**Strain along [001] under uniaxial stress as a route to a target phonon-limited hole mobility at 300 K in C (diamond)**

Calculations with PBEsol in Quantum ESPRESSO are used to find the strain along [001] under uniaxial stress at which C (diamond) has a phonon-limited hole mobility at 300 K of 10486.8 cm²/(V s). A deviation of up to 500.0 cm²/(V s) is accepted. The mobility also draws on other calculations: HSE06 bands from VASP, and GGA electron–phonon couplings from Quantum ESPRESSO. The search is limited to the settings -3, -2, -1 and 0 %, since runs are possible there and nowhere else.

Starting at 0 %, the calculation gives 2582.4 cm²/(V s).

The result of the first run, taken at an end of the available settings, is too low. This leaves the settings on one side only. With −2 %, the calculation gives 10151.7 cm²/(V s). This result is close enough to the target, so no further run is needed.